Runs with PET-OMAD-S in UPET 0.3.1 determine at which biaxial strain in the (001) plane the strain normal to the plane of MgPbBi2 (P4/mmm) comes to 3.377 %, within 0.300 %. Calculations can be run at -2.4, -1.2, +1.2 and +2.4 % only.

First run at +1.2 %: -1.418 %. The value so far is too low. Since a crystal that is stretched in a plane usually gets thinner across it, the next run uses -1.2 %, which gives 1.590 %. By a straight line through the last two runs, the target lies near -2.6 %. At -2.4 %, the nearest available setting, the result is 3.488 %. That is close enough to the target, so the search stops here.